Our aim is to find the biaxial strain in the (0001) plane at which Zn5CdS6 (P3m1) has a mean nearest-neighbour distance of 2.3699 Å, within 0.0005 Å. To this end we carry out a series of PET-OMat-S calculations in UPET. The calculations, however, can be carried out only at 0, +1, +2 and +3 %, so any answer has to come from among these settings.

We begin at +1 %, where the calculation yields 2.3734 Å.

So far the result is too high. Physics tells us that stretching a crystal usually moves its atoms apart, and following that hint we move to 0 %, where the value comes out at 2.3696 Å. Since this is within the tolerance of the target, the search ends at this point.